At which biaxial strain in the (11-20) plane does MgAl2C2 (P-3m1) have an in-plane stress of -2.3 GPa? A deviation of up to 0.5 GPa is accepted. The search uses PBEsol calculations run in Quantum ESPRESSO. Runs are possible only at the following settings: -1.6, -0.8, +0.8 and +1.6 %.

Run 1: -1.6 %. Result: -5.1 GPa. Status: the value is too low. Known relation: more stretching needs more tensile stress. Next setting: +0.8 %. Result: 2.4 GPa. The last two results define a straight line. It meets the target near -0.70 %. The next run is at -0.8 %, the nearest available setting, and gives -2.5 GPa. The tolerance is met. The search concludes with three runs in total.